GaSe (R3m): the biaxial strain in the (0001) plane that gives a chosen maximum zone-centre phonon frequency without LO shift

This section asks which biaxial strain in the (0001) plane gives GaSe (R3m) a maximum zone-centre phonon frequency without LO shift of 306.7 cm⁻¹, within 0.7 cm⁻¹, and answers it with LDA calculations in SIESTA 5.4.2. Calculations can be done at -1.2, 0, +1.2 and +2.4 % and at no other setting.

At 0 %, the first run gives 316.9 cm⁻¹. With the value too high and the direction unknown after one run, the next run is at +1.2 %. It yields 312.2 cm⁻¹. A linear estimate from the last two runs puts the target at about +2.6 %. The nearest available setting, +2.4 %, gives 306.8 cm⁻¹. This is within the tolerance, and the search ends.

Every run described above is included in the table below, which keeps the order in which the runs were made.

| strain (%) | max. phonon at Γ, no LO shift (cm⁻¹) |
|---|---|
| 0 | 316.9 |
| 1.2 | 312.2 |
| 2.4 | 306.8 |